We want to find the biaxial strain in the (001) plane at which Ba2SrTi3O9 (P4mm) attains a volume per atom of 12.69 Å³, to within 0.02 Å³. This is done with a series of calculations using PET-OMAD-S in UPET. The calculations, however, can only be carried out at -2.4, -1.2, 0, +1.2 and +2.4 %, and at no other settings.

The first run, at 0 %, gives 12.41 Å³. The result up to this point is too low. It is known that stretching a crystal usually gives it more volume, so the setting has to be shifted accordingly, and with +1.2 % the calculation gives 12.54 Å³. A linear estimate from the last two runs places the target at roughly +2.6 %, so the next run is at the nearest available setting, +2.4 %. It gives 12.70 Å³. That is within the tolerance around the target of 12.69 Å³, which brings the search to an end.